Task: determine the biaxial strain in the (0001) plane for which the minimum direct gap of K3Sb (P6_3/mmc) equals 0.380 eV to within 0.005 eV, using PBEsol calculations in GPAW 26.7.0. Calculations can only be run at the following settings: -1, 0, +1 and +2 %.

We start at 0 % and obtain 0.460 eV.
Too high, but the direction cannot be judged from one point. A second run at +2 % gives 0.378 eV.
This falls within the tolerance, which ends the search.
Exactly 0.380 eV corresponds, by interpolation, to about +1.95 %.